At which strain along [11-20] under uniaxial stress does the band gap of TiSn3S8 (R-3m) come to 0.724 eV, within 0.005 eV? This was determined from r2SCAN calculations in VASP. Structural relaxation had been carried out beforehand with PBEsol. Only the settings 0, +1, +2 and +3 % are accessible in the present set of runs.

At 0 %, the initial calculation yields 0.784 eV.

+1 % was tried next, because the first run, made at the end of the range of settings, gave a value that was too high and left candidates on one side only. It gave 0.756 eV.

The linear estimate from the last two runs is about +2.1 %. Choosing the nearest setting, +2 %, gives 0.724 eV.

Since this result is within the tolerance, no further runs were needed. In total, the search took three runs.

All calculations from this search appear in the following table, in the order in which they were run.

```json
[
  {"strain (%)": 0, "band gap (eV)": 0.784},
  {"strain (%)": 1, "band gap (eV)": 0.756},
  {"strain (%)": 2, "band gap (eV)": 0.724}
]
```